Among 13 crystals of three elements, the aim is to find a crystal with a band gap of 1.567 eV, within 0.100 eV. The calculations use PBEsol+D3(BJ) in SIESTA and treat one candidate at a time. The mean atomic mass of each candidate is already known and is listed below.

| candidate | structure | mean atomic mass (u) |
|---|---|---|
| GaIn4Sb5 | Imm2 | 114 |
| Zn2AsBr | R3m | 71 |
| In2SeS | P-3m1 | 85 |
| MgIn2S4 | spinel | 55 |
| Zn4SeS3 | P-43m | 55 |
| Al2BP3 | Imm2 | 26 |
| SnSiO4 | Cmmm | 35 |
| HgAl2Se4 | I-4 | 81 |
| Ga2TeSe | P-3m1 | 87 |
| Ca2BrCl3 | P-6m2 | 44 |
| Mg2BrCl3 | P-6m2 | 39 |
| Cd2AsBr | P3m1 | 95 |
| MgSnO3 | R32 | 38 |

Since earlier results for crystals of three elements show that those with a higher mean atomic mass mostly have a smaller band gap, the mean atomic mass of each candidate offered a guide to where its band gap would lie.

Starting with HgAl2Se4, the calculation gives 1.732 eV.

This is too high, so a crystal with a higher mean atomic mass is next: Ga2TeSe, whose mean atomic mass is 87 u. It gives 0.247 eV.

The last two results, joined by a straight line, point to a mean atomic mass of about 82 u. Running In2SeS (85 u), the nearest remaining, gives 0.580 eV.

The search stops without a match. Based on the values obtained so far, a suitable crystal would need a mean atomic mass from 81 u to 85 u, and no remaining candidate has one in that range. Of the crystals computed, HgAl2Se4 came nearest, with 1.732 eV.